The question here is at which biaxial strain in its plane the mean nearest-neighbour distance of Sn3Se2S4 (single layer) reaches 2.6258 Å, within 0.0010 Å. It is answered with PET-MAD-S 1.6 calculations in UPET. Calculations for this entry are available only at 0, +0.75, +1.5 and +3 %.

The search begins at 0 %, where the result is 2.5984 Å. Given that stretching a crystal usually moves its atoms apart, a result that is too low calls for a move toward +1.5 %. The run there gives 2.6118 Å. Taking a straight line through the previous two runs, the target falls at about +3.07 %, and the closest setting that can be used, +3 %, produces 2.6255 Å. The value is close enough to the target of 2.6258 Å, which ends the search after three runs.